To find the biaxial strain in the (001) plane at which Sr2MgWO6 (I4/m) has a band gap of 5.290 eV, within 0.009 eV, a series of PBE0 calculations was run in the unnamed code. The geometries of the crystals come from an earlier relaxation with PBE. Runs can be performed at -3, -2, -1 and 0 %, and at no settings in between.

A first calculation at 0 % returns 5.114 eV.

The opening run sat at one end of the available settings, and the value it produced was too low. The remaining candidates all lie on one side, so -1 % comes next. Its result is 5.159 eV.

The last step went in the right direction but not far enough, so the next run is at -3 %, further on. It gives 5.289 eV.

The result lies within the tolerance, and the search is complete after three runs.